Goal: find the biaxial strain in the (111) plane at which the density of CeO (rock salt) reaches 8.454 g/cm³, within 0.005 g/cm³. Calculations with SevenNet-0 in SevenNet 0.13.0 answer this. Runs are possible only at -1.5, -1, -0.5 and 0 %.

Starting at -0.5 %: 8.417 g/cm³. Stretching a crystal usually lowers its density. With the current value too low, that points to -1.5 %, which gives 8.486 g/cm³. By a straight line through the last two points, the target lies at about -1.04 %. The run at -1 %, the closest setting available, gives 8.452 g/cm³. This is within the tolerance, so the search ends.